# Search for the strain along [100] under uniaxial stress that gives TiTaSi4 (F222) a target density

The question is at which strain along [100] under uniaxial stress the density of TiTaSi4 (F222) reaches 6.41 g/cm³, within 0.01 g/cm³. Calculations with r2SCAN in GPAW 26.7.0 answer it. No runs can be made at settings other than 0, +1.5, +3 and +4.5 %.

The first run is made at +3 %. It gives 6.48 g/cm³. The current value is too high. It is known that stretching a crystal usually lowers its density. The next setting is chosen on that basis. The run uses +4.5 %. It gives 6.41 g/cm³. This value is within the tolerance around the target of 6.41 g/cm³. The search is complete after two runs.